At which pressure does the band gap of CO2 (Pnma) come to 12.193 eV, within 0.010 eV? Runs with DD-RSH-CAM in VASP 6.6.1 were made to find out. The structures used here came from an earlier relaxation with HSE06+D3. The set of settings was fixed in advance at 0, 1, 2 and 3 GPa, so runs could be made at these values only.

The search began at 0 GPa, which gave 12.476 eV. With the first run already at the end of the available settings and its result too high, only one side was left to search. The run at 1 GPa followed and gave 12.297 eV. The last two runs, joined by a straight line, met the target near 1.6 GPa. The next run used 2 GPa, as near as was available, and gave 12.215 eV. The step had helped but fell short, and a run further on at 3 GPa gave 12.165 eV. Neither 2 GPa nor 3 GPa, adjacent among the available settings, gave a result within the tolerance, although 12.193 eV lay between their results. Interpolating linearly between the two suggested about 2.4 GPa. The better result came from 2 GPa, with 12.215 eV.